Finding the biaxial strain in the (0001) plane that gives CaZnCdO3 (P3m1) a chosen volume per atom

For CaZnCdO3 (P3m1), we search for the biaxial strain in the (0001) plane that gives a volume per atom of 15.06 Å³ within 0.04 Å³. The calculations use SevenNet-l3i5 in SevenNet 0.13.0. Calculations are possible at -4.5, -3, -1.5 and 0 % and at no intermediate or further settings.

We start at -1.5 % and obtain 15.56 Å³. The current result is too high. It is known that stretching a crystal usually gives it more volume. The search accordingly steps to -4.5 %, where the value becomes 15.04 Å³. With this value inside the tolerance, no further run is needed.